Locating the pressure at which InP (zinc blende) attains a target lattice parameter a

The question addressed is which pressure brings the lattice parameter a of InP (zinc blende) to 5.71 Å, within 0.01 Å. Answers are obtained from SCAN calculations carried out in VASP 6.6.1. Calculations are available only at the following settings: 0, 2, 4 and 8 GPa.

The initial setting is 0 GPa. This gives 5.89 Å. So far the value is too high. It is known that pressure usually shortens the lattice parameters. The search therefore moves to 2 GPa, and the result is 5.83 Å. The direction of the last step was correct, but its size was insufficient. At 4 GPa, further along, the result is 5.79 Å. A linear estimate from the two latest runs gives approximately 8.0 GPa. The nearest available setting is 8 GPa, where the result is 5.71 Å. This value satisfies the tolerance, and the search therefore ends.